**Matching a wanted ionisation energy within films that contain zirconium**

Which of 13 films that contain zirconium has an ionisation energy of 8.2 eV, within 0.1 eV? The ionisation energy is calculated with HSE06@PBE in GPAW 26.7.0, one candidate at a time. Before these calculations, the structures were relaxed with a different method, PBE.

The following table lists the band gap of the candidates. All values come from earlier calculations.

```
candidate,crystal structure,film,band gap (eV)
Zr5Se2O8(001),–,"14 Å, Se at the surface",3.0
ZrSiO4(001),I4_1/a,5.3 Å,6.1
ZrGeSeO3(001),–,"11 Å, Se at the surface",1.2
Zr2HfO6(010),–,"8 Å, Hf at the surface",3.5
ZrO2(001),P2_1/c,5.3 Å,5.8
Zr2SiSnO8(100),I-4m2,3.4 Å,4.1
ZrHfO4(100),I-4m2,8.0 Å,5.9
Zr2SO3(010),–,"10 Å, S at the surface",3.6
Sr2ZrSnO6(100),I4/m,8.7 Å,4.2
MgZrO3(11-20),R3c,5.3 Å,5.7
ZrHfSeO3(010),–,"10 Å, Se at the surface",3.1
Li2ZrO3(010),C2/c,13.6 Å,4.8
ZrGeO4(001),I4_1/a,5.3 Å,5.3
```

In earlier results for films that contain zirconium, the band gap and the ionisation energy mostly rise together. A larger band gap thus points to a higher ionisation energy. This guides the choice.

First comes Zr2HfO6(010). Its result is 5.1 eV.

This is too low. So a crystal with a larger band gap is next: ZrSiO4(001), with a band gap of 6.1 eV. It gives 8.6 eV.

A linear estimate from the last two results points to a band gap near 5.8 eV. The closest remaining candidate is ZrO2(001) (5.8 eV). Its result is 8.3 eV.

This is the crystal that was looked for. The search took three runs.